Finding a crystal with a given density of states near the Fermi level among films that contain niobium

Goal: one of 9 films that contain niobium with a density of states near the Fermi level of 0.23 states/eV per atom, within 0.04 states/eV per atom. Candidates are calculated singly with PBEsol in Quantum ESPRESSO 7.5. The mean nearest-neighbour distance of each candidate is known from earlier calculations and is listed below.

```
candidate       crystal structure                    film  mean nearest-neighbour distance (Å)
KLaNb2O6(100)               I-42m                   8.5 Å                               2.0715
TaNbAsP(100)                 Imm2                   6.7 Å                               2.4713
Ta5NbN6(10-10)              P-62m                  13.5 Å                               2.0429
ZrNb3(010)                   Cmmm                   4.8 Å                               2.7379
NbW(100)                     Cmmm                   9.6 Å                               2.6932
Nb2CuRh(110)                    –  8 Å, Cu at the surface                               2.6411
TaNbN(100)                 P4/nmm                   6.2 Å                               2.0966
TiNbCN(110)                P4/mmm                   4.3 Å                               2.0751
NbSi2C3(11-20)               P3m1                   7.9 Å                               1.8723
```

Earlier results for films that contain niobium show that those with a larger mean nearest-neighbour distance mostly have a higher density of states near the Fermi level. I use this to choose the next candidate.

I start with Ta5NbN6(10-10), which gives 0.38 states/eV per atom.

The result is above the target. Next is NbSi2C3(11-20), with a smaller mean nearest-neighbour distance of 1.8723 Å, which gives 0.25 states/eV per atom.

The result lies within the tolerance, so this crystal is the one sought.